### Finding the pressure that gives Al3B5N8 (Amm2) its wanted band gap

At which pressure does the band gap of Al3B5N8 (Amm2) reach 3.198 eV, within 0.001 eV? Calculations with r2SCAN+D3(BJ) in VASP answer this. The available runs use 0, 2, 4 and 6 GPa, and nothing lies in between.

The search begins at 0 GPa, which gives 3.090 eV. The search starts at the end of the available range, but the value there is too low. As a result, every remaining candidate lies on one side, and 2 GPa comes next. It yields 3.163 eV.

The direction is right, the step too small. At 6 GPa, further along, we obtain 3.198 eV. The search ends here, since the result matches 3.198 eV within the tolerance.

All runs from the steps above appear in the table below, in the sequence in which they take place.

\begin{tabular}{lr}
\hline
pressure (GPa) & band gap (eV) \\
\hline
0 & 3.090 \\
2 & 3.163 \\
6 & 3.198 \\
\hline
\end{tabular}